### Searching crystals of three elements for a wanted transverse speed of sound

The question is which of 10 crystals of three elements has a transverse speed of sound of 1.5 km/s, to within 0.1 km/s. To answer it, we calculate the transverse speed of sound candidate by candidate, using r2SCAN+D3(BJ) in GPAW. Before we start, the table shows the known mean atomic mass of every candidate.

\begin{tabular}{lr}
\hline
candidate & mean atomic mass (u) \\
\hline
Na4H3F (Pm-3m) & 14.2 \\
AlIn3As4 (Pmm2) & 83.9 \\
LiMg2Hg (Heusler) & 64.0 \\
Na4HF3 (Pm-3m) & 18.7 \\
LiInTe2 (I-42d) & 94.2 \\
AlGa2P3 (I-4m2) & 43.2 \\
GaAlP2 (P-4m2) & 39.7 \\
KNaTe (P4/nmm) & 63.2 \\
CdZnS2 (P-4m2) & 60.5 \\
K3NaH4 (Pm-3m) & 18.0 \\
\hline
\end{tabular}

Here is a helpful pattern from earlier results: among crystals of three elements, the transverse speed of sound mostly falls as the mean atomic mass rises. So we let the mean atomic mass guide our choice.

1. We begin with AlGa2P3, and the result is 3.9 km/s.
2. To bring the value down, we go to a crystal with a higher mean atomic mass: AlIn3As4, at 83.9 u. This gives 2.5 km/s.
3. Since the result is too high, the next candidate should have a higher mean atomic mass. We take LiInTe2 (94.2 u) and get 1.6 km/s.

This is the one we were after, with the target of 1.5 km/s met, and the search ends after three runs.